**Finding the strain along [111] under uniaxial stress that gives In4As3P (P-43m) a chosen volume per atom**

This search looks for the strain along [111] under uniaxial stress that gives In4As3P (P-43m) a volume per atom of 27.753 Å³, to within 0.010 Å³. Each run is a GFN1-xTB calculation in tblite 0.8.0. Calculations are available only at -0.8, 0, +0.8 and +1.6 %.

The search starts at -0.8 %. This gives 27.601 Å³.
The last result was too low. In general, stretching a crystal usually gives it more volume. This led to 0 % as the next setting, with a result of 27.675 Å³.
By a linear estimate, the target lies at about +0.84 %. The run is made at +0.8 %, the nearest possible setting. It yields 27.746 Å³.
This is within the tolerance, and the search ended.